Using PET-OMat-S+D3(BJ) in UPET 0.3.1, we look for the biaxial strain in the (0001) plane at which ZrHf2Se6 (P-3m1) has a strain normal to the plane of -0.6 %, give or take 0.1 %. The workflow can run calculations only at -2.4, -1.2, +1.2 and +2.4 %.

The search begins with a run at +2.4 %, which gives -1.2 %. So far the result is too low, and a crystal that is stretched in a plane usually gets thinner across it. The search therefore moves to +1.2 %, on the side that corrects this, and obtains -0.6 %. With that, the target is reached within the tolerance and the workflow stops.